## A crystal with the target minimum direct gap among crystals that contain aluminium

To find which of 12 crystals that contain aluminium has a minimum direct gap of 5.50 eV within 0.20 eV, I calculated the candidates one by one with HSE06 in the unnamed plane-wave code. Prior to these calculations, the crystal structures were relaxed with r2SCAN. I used the already known mean atomic masses of the candidates, collected in the following table.

```json
[
  {"candidate": "Al4CdAs4S", "structure": "R3m", "mean atomic mass (u)": 55.21},
  {"candidate": "Mg2TaAlO6", "structure": "Fm-3m", "mean atomic mass (u)": 35.25},
  {"candidate": "Sc3AlN4", "structure": "C2/m", "mean atomic mass (u)": 27.23},
  {"candidate": "ScAlO3", "structure": "cubic perovskite", "mean atomic mass (u)": 23.99},
  {"candidate": "Al7As6P", "structure": "R3m", "mean atomic mass (u)": 47.81},
  {"candidate": "Al2Se3", "structure": "Immm", "mean atomic mass (u)": 58.18},
  {"candidate": "Al5SbAsP3", "structure": "R3m", "mean atomic mass (u)": 42.45},
  {"candidate": "AlAuS2", "structure": "I-42d", "mean atomic mass (u)": 72.02},
  {"candidate": "AlN", "structure": "wurtzite", "mean atomic mass (u)": 20.49},
  {"candidate": "MgAl2O4", "structure": "spinel", "mean atomic mass (u)": 20.32},
  {"candidate": "YAl2N3", "structure": "P2_1/m", "mean atomic mass (u)": 30.82},
  {"candidate": "LuSc2AlO6", "structure": "P-6m2", "mean atomic mass (u)": 38.79}
]
```

Earlier results for crystals that contain aluminium show that those with a higher mean atomic mass mostly have a smaller minimum direct gap. I used this to guide the choice of the next candidate. For the first candidate, LuSc2AlO6, the calculation gives 5.27 eV. Because this is too low, I picked Mg2TaAlO6 next, with a lower mean atomic mass (35.25 u). The calculation yields 3.13 eV. Contrary to expectation, Mg2TaAlO6 ends up further from the target, a reminder that the mean atomic mass is not all that counts. I continued from this point. Since the result falls short of the target, the next candidate has a lower mean atomic mass. I took AlN (20.49 u) and obtained 5.60 eV. The search therefore ends here, with this crystal as the one sought.